The strain normal to the plane of Ti4W5 (P-3m1) is to be brought to 0.885 %, within 0.200 %, by adjusting the biaxial strain in the (10-10) plane. Each setting is calculated with HSE06 using the unnamed plane-wave code. Calculations are available only at the following settings: -2, -1, +1 and +2 %.

A first calculation at +2 % gives -1.950 %.

As the result to date is too low, and because a crystal that is stretched in a plane usually gets thinner across it, the search moves to +1 %. This gives -0.964 %.

The last two runs, joined by a straight line, point to about -0.9 %. The nearest setting that can be used is -1 %, giving 0.945 %.

This is within the tolerance, and the search ends after three runs.